The following question is considered: which of 12 crystals of three elements has a transverse speed of sound of 2.05 km/s, within 0.10 km/s? The transverse speed of sound is obtained with PET-OMAD-S in UPET, one candidate after another.

The table below lists the volume per atom of the candidates, as obtained in earlier calculations.

| candidate | structure | volume per atom (Å³) |
|---|---|---|
| InBiS2 | P2_1/m | 26.18 |
| YSc2N3 | P2_1/m | 12.19 |
| Ti3Mo3C5 | Cm | 10.82 |
| LaAlSi | I4_1md | 22.25 |
| TiTaRh6 | Fm-3m | 13.94 |
| Na5Li3Te4 | P-43m | 28.54 |
| NbWMo5 | Fmm2 | 15.66 |
| Cd3PbS4 | Pm-3m | 21.15 |
| Hf2SiC | P4/mmm | 15.46 |
| Mg3ZnSe4 | P3m1 | 25.18 |
| Sr4SeO3 | Pm-3m | 20.78 |
| RbKH2 | R-3m | 24.16 |

Earlier results for crystals of three elements show that those with a larger volume per atom mostly have a lower transverse speed of sound. This is used to guide the choice of candidates.

For the first candidate, NbWMo5, the calculation gives 2.79 km/s. A crystal with a larger volume per atom is needed because the last value is too high. The choice falls on Sr4SeO3 (volume per atom 20.78 Å³), which gives 3.06 km/s. The result obtained for Sr4SeO3 does not follow the expected trend and moves away from the target. Hence the volume per atom is not all that counts, and additional candidates are calculated. To lower the result, a crystal with a larger volume per atom is required, and Mg3ZnSe4, with 25.18 Å³, is selected. It gives 1.97 km/s. For Mg3ZnSe4, a value of 1.97 km/s is found, which lies within the tolerance, and the search ends after three runs.